The strain along [11-20] under uniaxial stress required for a prescribed band gap in Al2O3 (R-3c)

At which strain along [11-20] under uniaxial stress does Al2O3 (R-3c) attain a band gap of 6.180 eV within 0.020 eV? I address this question with LDA in Quantum ESPRESSO 7.5. Before these calculations, I relaxed the crystal structures with a different method, HSE06. Calculations were feasible at -0.8, 0, +0.8 and +1.6 % and at no other setting.

My first run, at +1.6 %, gives 6.032 eV.
I began at an extreme of the setting range and obtained a value below the target. That left settings on one side only, and I continued with +0.8 %, which yielded 6.127 eV.
A linear estimate from the last two points gives about +0.35 %. I therefore run at 0 %, the nearest available setting, and get 6.216 eV.
I end this search without a suitable setting. The target of 6.180 eV falls between the results of the neighbouring settings 0 % and +0.8 %, and both lie outside the tolerance. The better of them is 0 %, giving 6.216 eV. A straight-line estimate between them puts the target near +0.32 %.